**Which biaxial strain in the (0001) plane gives Ni4Si3Ge (R3) the wanted mean nearest-neighbour distance**

PBE calculations in VASP 6.6.1 are used to find the biaxial strain in the (0001) plane that gives Ni4Si3Ge (R3) a mean nearest-neighbour distance of 2.3857 Å. A result within 0.0005 Å counts as a match. The settings that can be computed are -1, -0.5, 0, +0.5 and +1 %.

At -0.5 %, the first result is 2.3806 Å. A value that is too low calls for a change of setting. It is known that stretching a crystal usually moves its atoms apart. This points to +0.5 %. With +0.5 %, the value is 2.3872 Å.

The results at -0.5 % and +0.5 % bracket the target. 0 % lies between them and is tried next. The result is 2.3845 Å. The results for 0 % and +0.5 % lie on either side of 2.3857 Å. These two settings are neighbours, so nothing lies between them. Neither is close enough. 0 % comes closest, with 2.3845 Å. Interpolating in a straight line gives about +0.22 %.